The question is which of 8 crystals that contain ruthenium reaches a density of states near the Fermi level of 0.424 states/eV per atom, within 0.030 states/eV per atom. Candidates are calculated one after another using BLYP in SIESTA. Relaxation was done separately, with PBE, ahead of these calculations. Candidates with their known mean atomic mass:

```
candidate   structure  mean atomic mass (u)
AlRuN          P4/nmm                 47.35
NiRu           P4/mmm                 79.88
KLaRu2Se6      P4/mmm                 85.40
NbRuO4           Cmmm                 43.00
Co2PdRuGe2      P-6m2                 78.44
VRuO4            Cmmm                 36.00
Sr2RuSnO6        I4/m                 49.10
NbRuN2           P3m1                 55.50
```

Guide for the choice: in earlier results for crystals that contain ruthenium, mean atomic mass and density of states near the Fermi level mostly rise together, a higher mean atomic mass with a higher density of states near the Fermi level. The first candidate is AlRuN. Its density of states near the Fermi level comes out as 0.363 states/eV per atom. To raise the result, the next crystal has a higher mean atomic mass: NbRuN2, at 55.50 u. Its calculation gives 0.409 states/eV per atom. The search ends here, with this crystal as the answer.